The question is which of 8 films that contain chlorine has an electron affinity of 2.68 eV, to within 0.10 eV. Candidates are calculated one after the other with HSE06 in Quantum ESPRESSO. The crystal structures were relaxed beforehand with PBE.

The table below lists the band gap for each candidate. These values come from earlier calculations.

| candidate | crystal structure | film | band gap (eV) |
|---|---|---|---|
| KCl(110) | – | 8 Å, K at the surface | 5.27 |
| CsAg2Cl3(001) | – | 11 Å, Ag at the surface | 2.58 |
| TiBrCl(100) | P4/nmm | 6.9 Å | 2.98 |
| LaCl3(0001) | P6_3/m | 4.4 Å | 6.47 |
| KNa2Cl3(110) | – | 8 Å, Na at the surface | 4.60 |
| Rb2KCl3(110) | – | 8 Å, Rb at the surface | 5.22 |
| CsCl(001) | – | 11 Å, Cs at the surface | 5.74 |
| Si3Cl(111) | – | 10 Å, H-capped, Cl at the surface | 1.63 |

In films that contain chlorine, the electron affinity and the band gap have mostly varied in opposite directions in earlier results. The search relies on this tendency when choosing candidates.

The first candidate is KCl(110). Its electron affinity comes out as 1.12 eV. The result is below the target. Moving to a smaller band gap leads to TiBrCl(100), whose band gap is 2.98 eV. The calculation gives 2.59 eV. It meets the target of 2.68 eV within the tolerance. The search ends after two runs.